This search looks for the pressure that gives Si2GeSn3N8 (Cm) a lattice parameter a of 10.3396 Å, within 0.0070 Å. All runs use PBEsol in the unnamed code. The choice is limited to 0, 2.5, 5 and 10 GPa. Runs at other settings are not possible.

Starting point: 0 GPa. Result: 10.3757 Å.
Pressure usually shortens the lattice parameters. The value so far is too high. So 5 GPa is tried next. It gives 10.3016 Å.
A straight line through the last two runs reaches the target at about 2.4 GPa. The nearest available setting is 2.5 GPa. It gives 10.3379 Å.
This is within the tolerance. The search ends here.